Using PBE in GPAW 26.7.0, candidates from 8 crystals of space group I-4 are calculated one after another to find a band gap of 5.9 eV, within 0.2 eV. Before these calculations, all structures were relaxed with PBEsol.

Already known for all candidates, the mean atomic mass is listed below.

```
candidate	mean atomic mass (u)
TlCuSn2P4	78.66
BeTe4S	91.91
AlNO4	17.50
SrZrHfPbO6	66.05
AlGaHgTe4	115.38
Ga2HgS4	66.90
Zr2TiNbO8	37.60
AlPO4	20.33
```

Guiding the choice is a trend seen in earlier results for crystals of space group I-4, where a higher mean atomic mass mostly goes with a smaller band gap. The first candidate is BeTe4S, with a band gap of 0.0 eV. Too low. Next comes AlNO4, whose mean atomic mass is lower, at 17.50 u, and its result is 6.0 eV. Thus the crystal being looked for is found after two runs.